To find a crystal with a mean nearest-neighbour distance of 2.6510 Å (tolerance 0.0200 Å) among 13 crystals that contain tellurium, we calculated candidates individually with LDA in CP2K 2026.2.

The table below lists the known mean atomic mass of each candidate.

```
candidate	structure	mean atomic mass (u)
Ga6In2TeSe7	P3m1	83.02
Hg5TeSe2S2	Imm2	135.26
SnTeSe	P3m1	108.43
GaTe	P-6m2	98.66
In2TeSe	P3m1	109.05
Sc3AsTe5Se	Cm	92.68
Co3Ni3Sn4Te2S2	Cm	81.93
Hg4Te3S	P-43m	152.15
Zn3Cd2Te5	R3m	105.90
InGe2SbTe5	P3m1	113.32
Hg3Pb2Te5	I-4m2	165.42
Cd2Hg8TeSeS8	Pm	114.63
FeTe2	Pnnm	103.68
```

For crystals that contain tellurium, earlier results indicate that the mean nearest-neighbour distance is mostly larger where the mean atomic mass is higher. This served as a guide in the search.

With Co3Ni3Sn4Te2S2 as the first candidate, the mean nearest-neighbour distance is 2.3266 Å.

Being too low, the value calls for a higher mean atomic mass. For Hg5TeSe2S2, with 135.26 u, the result is 2.6041 Å.

From the last two results, a straight line meets the target at a mean atomic mass of roughly 144.27 u. Among those left, Hg4Te3S is nearest with 152.15 u, and its result is 2.6552 Å.

Accordingly, this is the crystal being sought, found after three runs.